## Searching over the thickness of a film with (11-20) faces for a wanted mean nearest-neighbour distance of YScInN3 (P3m1)

At which thickness of a film with (11-20) faces does the mean nearest-neighbour distance of YScInN3 (P3m1) reach 2.204 Å? We allow a tolerance of 0.002 Å and find the answer with SevenNet-l3i5 calculations in SevenNet 0.13.0. The settings available to us are limited to 5, 6.7, 8.4 and 10.1 Å, so the search has to stay within these values.

The first run, at 8.4 Å, gives 2.199 Å. The result is lower than we want, but one run cannot tell us the direction to take. We therefore make a second run at 5 Å, which gives 2.156 Å.

The last step went the wrong way, so the next run is at 10.1 Å, on the other side. It gives 2.205 Å. This is within the tolerance, so we stop. In total the search needed three runs.